Looking through crystals of space group I-4m2 for a given maximum zone-centre phonon frequency without LO shift

Here 10 crystals of space group I-4m2 are checked one at a time for a maximum zone-centre phonon frequency without LO shift of 277.61 cm⁻¹, to within 3.00 cm⁻¹, using EAM in LAMMPS.

For reference, the table below gives the volume per atom of the candidates, taken from earlier calculations.

| candidate | volume per atom (Å³) |
|---|---|
| AlCuPt2 | 14.0 |
| FeCoPt2 | 12.8 |
| AlCu2Pt | 13.1 |
| FeCoPd2 | 13.2 |
| CoNiCu2 | 11.4 |
| FeCoNi2 | 11.1 |
| CoNiPt2 | 12.8 |
| CoNi2Pd | 12.1 |
| FeCo2Ni | 11.2 |
| CoNi2Cu | 11.2 |

Among crystals of space group I-4m2, a larger volume per atom has mostly gone with a lower maximum zone-centre phonon frequency without LO shift in earlier results. That guides the choice here.

The first candidate is CoNiCu2. Its maximum zone-centre phonon frequency without LO shift comes out at 301.17 cm⁻¹. The result is too high. We move to FeCoPt2, whose volume per atom is larger at 12.8 Å³, and get 230.05 cm⁻¹. By a linear estimate, the target needs a volume per atom of about 11.9 Å³. Among the remaining crystals, CoNi2Pd is closest at 12.1 Å³. Its result is 278.89 cm⁻¹. That fits the target of 277.61 cm⁻¹. The crystal is found after three runs.